So, for Ca2N (R-3m): which biaxial strain in the (0001) plane brings its strain normal to the plane to 0.285 %, to within 0.030 %? We'll work it out with PBEsol, using the unnamed code. Keep in mind that the choices are -1.5, -0.75, +0.75 and +1.5 %. We can't do a run at any other setting.

Starting at +0.75 %, we get -0.165 %. We know that a crystal that is stretched in a plane usually gets thinner across it. With the current value too low, the sensible next step is -0.75 %, and that gives 0.155 %. If you draw a straight line through the last two points, it reaches the target near -1.36 %. So we go to -1.5 %, the closest available, and get 0.304 %. This result meets the target within the tolerance, and with three runs made, we're finished.